For AlGa5N6 (Cm), the share of N replaced by P is varied until the density comes within 0.09 g/cm³ of 3.69 g/cm³, with each setting calculated in SevenNet at the SevenNet-l3i5 level. No setting other than 0, 16.7, 50, 83.3 and 100 % can be used in a run.

Starting at 50 %, the first result is 4.56 g/cm³. With the value too high and the direction unknown, the next run is placed at 16.7 %, where 5.18 g/cm³ is found. A linear estimate places the target at about 97 %. Since 100 % is the nearest setting available, the next run is made there, with a result of 3.72 g/cm³. The target is thereby met within the tolerance, so no further runs are made.